At which share of Al replaced by Sn does TiNbAl6 (Cmmm) have a lattice parameter c of 5.5563 Å? A deviation of up to 0.0060 Å is accepted. The search uses PBE calculations run in the unnamed code. No runs can be made at settings other than 0, 2.78, 4.17 and 16.67 %.

The first setting is 4.17 %. It yields 5.4646 Å. The result lies below the target. The direction of change is not yet known. A second run follows at 2.78 %. It gives 5.4567 Å. By a straight line through the last two points, the target lies near 20.3 %. 16.67 % is the nearest setting available. It yields 5.5559 Å. The tolerance is met. The search concludes with three runs in total.